# Screening crystals with the rock-salt structure by bulk modulus

There are 11 crystals with the rock-salt structure to choose from. We want one whose bulk modulus is 67.59 GPa, within 6.00 GPa, and we calculate one candidate at a time with PBEsol in VASP.

We start from values found in earlier calculations. The following table gives the mean nearest-neighbour distance for each candidate.

<table>
<tr><th>candidate</th><th>mean nearest-neighbour distance (Å)</th></tr>
<tr><td>BiSb</td><td>3.148</td></tr>
<tr><td>ScAs</td><td>2.708</td></tr>
<tr><td>ZrAs</td><td>2.704</td></tr>
<tr><td>AlSb</td><td>2.849</td></tr>
<tr><td>LiBr</td><td>2.705</td></tr>
<tr><td>NbC</td><td>2.224</td></tr>
<tr><td>NiS</td><td>2.327</td></tr>
<tr><td>ScN</td><td>2.236</td></tr>
<tr><td>NbAs</td><td>2.607</td></tr>
<tr><td>ThN</td><td>2.564</td></tr>
<tr><td>InC</td><td>2.383</td></tr>
</table>

We can make use of earlier results for crystals with the rock-salt structure. In those, the mean nearest-neighbour distance and the bulk modulus mostly move in opposite directions, so a larger mean nearest-neighbour distance points to a lower bulk modulus.

The search opens with ScAs, whose bulk modulus turns out to be 93.02 GPa. Too high. To bring the value down, we move to a larger mean nearest-neighbour distance. The next candidate is AlSb with 2.849 Å, and it gives 68.90 GPa. The result lies within the tolerance, so we have found the crystal we wanted after two runs.